Using PET-OMAD-S in UPET 0.3.1, we look for the pressure at which CdZnS2 (P-4m2) has a lattice parameter c of 5.5670 Å, give or take 0.0040 Å. Runs are limited to 0, 1.5, 3 and 4.5 GPa, and no other setting can be chosen.

We start at 0 GPa and obtain 5.6540 Å. The current value is too high. Since pressure usually shortens the lattice parameters, the next setting has to lie on the side that corrects this, which is 1.5 GPa. It gives 5.6200 Å. The linear estimate from the last two runs is about 3.8 GPa, so the next run is at 4.5 GPa, the nearest available setting. It gives 5.5647 Å. With that, the target is reached within the tolerance and the workflow stops.